Among 11 crystals of space group P6_3/mmc, which reaches a maximum zone-centre phonon frequency without LO shift of 685 cm⁻¹ to within 20 cm⁻¹? Calculations with VASP at the PBEsol level, one crystal at a time, decide it. The table lists the bulk modulus of each candidate, taken from earlier calculations.

| candidate | bulk modulus (GPa) |
|---|---|
| K3As | 14.25 |
| Nb2SiS | 176.71 |
| Mg3Sn | 44.39 |
| GaBiO3 | 155.74 |
| LiAuSn | 70.93 |
| YOs2 | 233.39 |
| V2InN | 172.21 |
| Li2CuSb | 47.19 |
| AlN | 214.83 |
| YGaAu | 98.36 |
| TiAlAg | 122.38 |

Following earlier results for crystals of space group P6_3/mmc, in which a higher bulk modulus mostly came with a higher maximum zone-centre phonon frequency without LO shift, the choice is made accordingly.

For K3As, the first candidate, the result is 140 cm⁻¹. Since the value is too low, we pick AlN with its higher bulk modulus (214.83 GPa) and obtain 688 cm⁻¹. That matches 685 cm⁻¹ within tolerance, and this crystal is the one looked for, found after two runs.